Searching crystals that contain bismuth for a crystal with a given minimum direct gap

The search covers 14 crystals that contain bismuth and stops at one whose minimum direct gap is 1.43 eV, within 0.08 eV. Calculations use PBE in VASP 6.6.1, one candidate per run. For each candidate, the mean nearest-neighbour distance is already known from earlier calculations:

<table>
<tr><th>candidate</th><th>structure</th><th>mean nearest-neighbour distance (Å)</th></tr>
<tr><td>K2AgBi</td><td>Cmcm</td><td>3.24</td></tr>
<tr><td>Bi2TeS2</td><td>I4_1md</td><td>2.69</td></tr>
<tr><td>KBiO2</td><td>C2/c</td><td>2.27</td></tr>
<tr><td>MgBiSbSe4</td><td>C2/m</td><td>2.71</td></tr>
<tr><td>Cs2RbBiF6</td><td>Fm-3m</td><td>2.57</td></tr>
<tr><td>KBiO2</td><td>R-3m</td><td>2.55</td></tr>
<tr><td>Rb2NaBiCl6</td><td>P4/mmm</td><td>2.85</td></tr>
<tr><td>TiZnBi2O6</td><td>Amm2</td><td>1.94</td></tr>
<tr><td>Cs2InBiBrCl5</td><td>I4mm</td><td>2.99</td></tr>
<tr><td>AlGaBi2O6</td><td>R-3</td><td>2.04</td></tr>
<tr><td>Ca4BiSbO</td><td>I4mm</td><td>2.73</td></tr>
<tr><td>ScGaBi2O6</td><td>R3</td><td>2.07</td></tr>
<tr><td>ScBiO3</td><td>P3m1</td><td>2.22</td></tr>
<tr><td>CaBi2O4</td><td>Imma</td><td>2.31</td></tr>
</table>

Among crystals that contain bismuth, a larger mean nearest-neighbour distance mostly goes with a smaller minimum direct gap, according to earlier results. This guides the choice of candidates. The search starts with Rb2NaBiCl6, which gives 1.62 eV. With the value too high, Cs2InBiBrCl5 follows, with a larger mean nearest-neighbour distance of 2.99 Å. It yields 1.42 eV. This crystal meets the target of 1.43 eV, found after two runs.